### Which of the crystals that contain niobium reaches a target Debye temperature

Which of 9 crystals that contain niobium has a Debye temperature of 509 K, within 7 K? We calculate the Debye temperature candidate by candidate with PET-MAD-S 1.6 in UPET. Earlier calculations give the volume per atom for every candidate, as the following table shows.

\begin{tabular}{lr}
\hline
candidate & volume per atom (Å³) \\
\hline
Ti3NbSi2Ge2 (Pm) & 15.7 \\
Ta2NbWSe8 (P2/m) & 22.1 \\
Ta3NbC2 (P3m1) & 13.9 \\
NbWO4 (Cmmm) & 11.4 \\
NbV8MoSi6 (I-42m) & 13.5 \\
Ta2Nb3P5 (R-3m) & 16.4 \\
Nb2C (CdI2 type) & 14.2 \\
HfNbN2 (Cm) & 11.3 \\
HfNbAlC (P-3m1) & 15.4 \\
\hline
\end{tabular}

Among crystals that contain niobium, a larger volume per atom has mostly gone together with a lower Debye temperature in earlier results, and the search makes use of this.

The first candidate is Ti3NbSi2Ge2, and its Debye temperature comes out as 466 K.

Since the result is too low, we go to a smaller volume per atom: Nb2C, at 14.2 Å³, gives 382 K.

With Nb2C we move away from the target despite its volume per atom. We keep searching. Since the result is too low, we go to a smaller volume per atom: HfNbN2, at 11.3 Å³, gives 505 K.

The result lies within the tolerance. We take this crystal as the answer and end the search.